## A target minimum direct gap among crystals that contain zirconium

Among 11 crystals that contain zirconium, the aim is to find one whose minimum direct gap equals 3.5 eV to within 0.1 eV. Candidates are calculated one after another with PBE in VASP.

Earlier calculations give the formation energy of each candidate, listed in the following table.

```
candidate           formation energy (eV/atom)
BaZrAl2O6 (P4/mmm)                       −2.87
ZrPbS3 (P4mm)                            −1.02
SrZrHfSnO6 (R3m)                         −2.92
BaSrZr2O6 (Pmm2)                         −3.29
Zr2TiGeO8 (P-4m2)                        −2.70
Zr3HfO8 (C222)                           −3.48
Sr2ZrPbO6 (C2/m)                         −2.52
KLuZr2O6 (Pmm2)                          −3.12
ZrHf2Pb3O9 (P-3m1)                       −2.53
Zr2HfTiS8 (C222)                         −1.36
ZrHfTi2O8 (P2/m)                         −3.08
```

For crystals that contain zirconium, earlier results indicate that the formation energy and the minimum direct gap mostly move in opposite directions: a higher formation energy tends to accompany a smaller value of minimum direct gap. The choice of candidates follows this. Starting with Zr3HfO8, the minimum direct gap is found to be 4.0 eV. The result lies above the target. The search therefore moves to KLuZr2O6, whose formation energy is higher at −3.12 eV/atom, and obtains 3.9 eV. Because the result is too high, SrZrHfSnO6 is calculated next. Its formation energy of −2.92 eV/atom is higher, and it yields 3.4 eV. This is the crystal that was looked for, and the search ends.